**Determination of the biaxial strain in the (0001) plane at which YGa3O6 (R3) attains a specified minimum direct gap**

At what biaxial strain in the (0001) plane does the minimum direct gap of YGa3O6 (R3) reach 2.98 eV, within 0.01 eV? Calculations with PBE in VASP 6.6.1 are used to answer this. The settings open to calculation are restricted to -3, -2, -1 and 0 %.

The initial run is made at 0 % and gives 2.84 eV.

The search began at the end of the range. That first value was too low. So the remaining settings all lie on one side. Next comes -2 %, which gives 3.04 eV.

Drawing a straight line through the two latest results gives roughly -1.4 %. The run is made at -1 %, the nearest available, and returns 2.98 eV.

This falls within the tolerance of the target, so the search ends.